Task: determine the biaxial strain in the (100) plane for which the volume per atom of Pt2TeSe2S (Pm) equals 20.16 Å³ to within 0.01 Å³, using PBE+D3(BJ) calculations in VASP 6.6.1. The available settings are -3.6, -2.4, -1.2 and 0 %. Runs cannot be performed anywhere else.

A first calculation at 0 % yields 20.42 Å³. The current result is too high. Given that stretching a crystal usually gives it more volume, −2.4 % is the sensible next choice, and it yields 20.20 Å³. Not far enough yet. Going on to −3.6 % gives 20.15 Å³. That is close enough to the target, so we stop here.